Which of the crystals of four elements has the wanted minimum direct gap?

Using PBE+D3(BJ) in CP2K, I calculate the minimum direct gap of one candidate at a time until one of 9 crystals of four elements reaches 3.87 eV, within 0.10 eV. For the structures themselves I relied on a prior relaxation with PBEsol. The mean atomic mass of each candidate is already known and is listed below.

```
candidate          mean atomic mass (u)
Rb2Ge2I3Br3 (Cm)                     94
Na2Li2SeO (R3m)                      26
MgPb2SeS2 (Imm2)                     97
Zn2CdTeSe2 (P3m1)                    88
Mg4SiSnO8 (I-4)                      27
Al2GaB3N6 (Cm)                       20
Si2GeSn3N8 (Pm)                      43
ZnGaTlO4 (R3m)                       58
Li2GePbS4 (I-4)                      53
```

Among crystals of four elements, a higher mean atomic mass mostly goes with a smaller minimum direct gap, as earlier results show. This tells me which candidate to try. The first candidate is ZnGaTlO4. Its minimum direct gap comes out as 0.43 eV. Too low, so the next candidate should have a lower mean atomic mass. I pick Na2Li2SeO, with 26 u, which gives 1.68 eV. That is too low, so I turn to a crystal with a lower mean atomic mass: Al2GaB3N6, whose mean atomic mass is 20 u. It gives 4.20 eV. The search ends without a match. The rule that guided it, together with the results so far, places the wanted mean atomic mass between 20 u and 26 u, and I have no untried candidate in that interval. Of the crystals I computed, Al2GaB3N6 came closest at 4.20 eV.